Here is our question. Which of 13 crystals of space group P-43m has a Debye temperature of 403 K, within 10 K? We calculate the Debye temperature for one candidate at a time, using PBEsol in VASP.

The next table shows one known value per candidate. It is the volume per atom, taken from earlier calculations.

```
candidate    volume per atom (Å³)
W3SiC4                      12.15
Mg4TeSe3                    27.84
Ga4AsP3                     20.71
Tl4SnS4                     28.54
Nb4Fe4SbAs3                 15.45
Ti4PdPt3Ge4                 17.20
In4SbAs3                    29.82
Zn4TeS3                     21.27
Ti4PdPt3Sn4                 19.37
Na3CaBiSe4                  31.39
Na7LiS4                     22.05
Ti4PdPt3Si4                 16.54
Si3GeC4                     10.72
```

Earlier results for crystals of space group P-43m show a trend. Those with a larger volume per atom mostly have a lower Debye temperature. We use this to guide our choice.

The search starts at Na3CaBiSe4. There the Debye temperature is 138 K. The value lies below the target. The next candidate should have a smaller volume per atom. Na7LiS4 has 22.05 Å³, and it gives 357 K. A linear estimate from the last two results places the target near a volume per atom of 20.09 Å³. The closest remaining candidate is Ga4AsP3, at 20.71 Å³, giving 404 K. That is a match. The crystal meets the target of 403 K, and the search ends after three runs.